## Density of CsO2 (I4/mmm) tuned by biaxial strain in the (110) plane

The question was at which biaxial strain in the (110) plane the density of CsO2 (I4/mmm) came to 4.102 g/cm³, within 0.010 g/cm³. This was answered by PBEsol calculations in the unnamed plane-wave code. The runs were limited to 0, +1, +2 and +3 %. No other settings were possible.

Run 1 was made at +2 % and gave 3.973 g/cm³.

Since the value was too low and stretching a crystal usually lowers its density, the setting was moved to 0 %. That run gave 4.107 g/cm³. The result lay within the tolerance, so the search stopped there.